### Finding a crystal with a set bulk modulus among crystals of space group Imm2

For 10 crystals of space group Imm2, PET-MAD-S 1.6 calculations in UPET determine the bulk modulus one crystal at a time until one matches 42.1 GPa within 4.0 GPa. Earlier calculations give the volume per atom of each candidate, listed below.

| candidate | volume per atom (Å³) |
|---|---|
| BeCd2SeS2 | 22.133 |
| In3SbAsP | 29.499 |
| B5SbP4 | 12.762 |
| Be4HgSe4S | 18.725 |
| Al3SbAsP | 24.133 |
| AlGa3InAs5 | 23.920 |
| Zn3Cd4Te7 | 32.197 |
| GaIn2N3 | 14.073 |
| Ge2SnC3 | 13.241 |
| AlIn2SbP2 | 26.727 |

This trend holds for crystals of space group Imm2 in earlier results: as the volume per atom gets larger, the bulk modulus mostly gets lower. It guides which candidate comes next.

The search begins with AlIn2SbP2, which gives 59.6 GPa. To bring the value down, the next candidate is In3SbAsP, with a larger volume per atom of 29.499 Å³. It gives 54.0 GPa. That is too high, so the next candidate has a larger volume per atom: Zn3Cd4Te7, at 32.197 Å³. It gives 41.0 GPa. With this result inside the tolerance, the search is complete.